The aim is to find the biaxial strain in the (001) plane that brings the density of Si (diamond) to 2.41 g/cm³ within 0.01 g/cm³. We calculate this with LDA in CP2K. We compute this quantity only at -2, -1, 0, +1 and +2 %.

Starting at 0 %, we obtain a value of 2.38 g/cm³.

The value so far is too low. Since stretching a crystal usually lowers its density, the next run uses −2 %, which gives 2.44 g/cm³.

From a linear estimate, the target lies at about −1.0 %. The nearest setting we can use is −1 %, and it yields 2.41 g/cm³.

With this value inside the tolerance around the target of 2.41 g/cm³, the search concludes.

The runs appear below in the sequence in which we performed them.

| strain (%) | density (g/cm³) |
|---|---|
| 0 | 2.38 |
| −2 | 2.44 |
| −1 | 2.41 |